A wanted formation energy and where to find it among crystals of space group Cm

Among 12 crystals of space group Cm, we look for one whose formation energy equals -0.2446 eV/atom to within 0.0500 eV/atom. The formation energy is calculated with PBE+D3(BJ) in VASP 6.6.1, one candidate after another.

Before starting, we list the mean nearest-neighbour distance of each candidate, which is known from earlier calculations.

| candidate | mean nearest-neighbour distance (Å) |
|---|---|
| Bi2Sb4Te8Se | 2.997 |
| Bi4TeSe2S3 | 2.852 |
| InB2N3 | 1.637 |
| TaMo2SeS5 | 2.422 |
| Ta2PdTe2S4 | 2.488 |
| Nb3Se5S | 2.533 |
| TaMoTe2S2 | 2.529 |
| Be2IBr3 | 2.227 |
| V2SbAsS6 | 2.392 |
| W4Te3Se5 | 2.585 |
| Ti2Br3Cl3 | 2.446 |
| Be2BrCl3 | 2.053 |

Our choice is guided by earlier results for crystals of space group Cm, in which a larger mean nearest-neighbour distance mostly went along with a higher formation energy.

The first candidate is Ti2Br3Cl3, and the calculation gives a formation energy of -1.5628 eV/atom.

Since the value is too low, the search turns to a larger mean nearest-neighbour distance, choosing Bi2Sb4Te8Se (2.997 Å). It gives -0.1728 eV/atom.

If we draw a straight line through the last two results, the target falls at a mean nearest-neighbour distance of roughly 2.969 Å. The closest remaining candidate is Bi4TeSe2S3, at 2.852 Å, which yields -0.3663 eV/atom.

So the search comes to an end without finding the crystal. If the guiding rule holds, its mean nearest-neighbour distance ought to lie between 2.852 Å and 2.997 Å, and the results gathered so far agree with that, but no candidate we have not yet tried has a mean nearest-neighbour distance in this range. The closest value we obtained was -0.1728 eV/atom, for Bi2Sb4Te8Se.